We looked for a crystal among 15 crystals of three elements whose formation energy is −1.47 eV/atom, with a tolerance of 0.10 eV/atom. Each candidate was calculated in turn with PBE in ABINIT 10.8.3. For each candidate, the mean nearest-neighbour distance is known from previous calculations:

| candidate | mean nearest-neighbour distance (Å) |
|---|---|
| MgTaO3 (cubic perovskite) | 2.161 |
| Ru4Si3Ge (R3) | 2.413 |
| SnCO4 (Cc) | 1.599 |
| TiWSi2 (P-6m2) | 2.594 |
| NaAgO (half-Heusler) | 2.468 |
| MgZnSe2 (P3m1) | 2.520 |
| ScTi2B6 (R-3m) | 1.981 |
| ZnSnO3 (R-3) | 2.054 |
| MgSiO3 (R-3) | 1.829 |
| ZnHF (half-Heusler) | 2.147 |
| AlGaBi2 (P4/mmm) | 3.254 |
| Mg2AsCl (R3m) | 2.550 |
| AlCuAg (P3m1) | 2.634 |
| TiSi2O6 (C2) | 1.651 |
| SiGe5Sn2 (P3m1) | 2.538 |

To pick candidates, we used a trend from earlier results for crystals of three elements. There, a larger mean nearest-neighbour distance mostly comes with a higher formation energy.

The first candidate is SiGe5Sn2, and its formation energy comes out as 0.07 eV/atom.

Since this is too high, the next candidate should have a smaller mean nearest-neighbour distance. We chose MgSiO3 (1.829 Å) and got −2.68 eV/atom.

Drawing a straight line through the two latest results, we expect the target near a mean nearest-neighbour distance of 2.141 Å. The closest remaining candidate is ZnHF at 2.147 Å, which gives −0.76 eV/atom.

The linear estimate from the last two results is a mean nearest-neighbour distance of about 2.029 Å. We chose ZnSnO3, the nearest of those left at 2.054 Å, and got −1.45 eV/atom.

Since this is within the tolerance of the target, we can stop here.